For ThBi (R-3m), we look for the strain along [0001] under uniaxial stress that gives a maximum zone-centre phonon frequency without LO shift of 142.9 cm⁻¹ within 0.8 cm⁻¹. Each run is a calculation with PBEsol in the unnamed code. Runs are available at -2, -1, 0, +1 and +2 % and at no other settings.

At −1 %, the calculation yields 139.0 cm⁻¹. Too low so far. To find out which way the value moves, we try +1 % and obtain 130.5 cm⁻¹. A straight line through the last two runs reaches the target at about −1.9 %. The nearest available setting is −2 %, which gives 142.7 cm⁻¹. The result falls within the tolerance, and the search stops after three runs.